The task is to find the thickness of a hydrogen-capped film with (110) faces at which the electron affinity of SiGe (zinc blende) reaches 3.19 eV, within 0.02 eV. We answer it with HSE06@PBE calculations in GPAW 26.7.0. Before these calculations, the structures were relaxed with PBEsol, which is not the method used for the values themselves. Calculations are available only at 5.9, 9.8, 13.8 and 17.7 Å, so the answer has to be chosen from among these settings.

We begin at 17.7 Å and obtain 3.34 eV.

We started at one end of the available settings, and the value there is too high. Only the settings on the opposite side can help, so the next run uses 9.8 Å and yields 3.18 eV.

Since this lies within the tolerance of the target value, we stop here, having made two runs in total.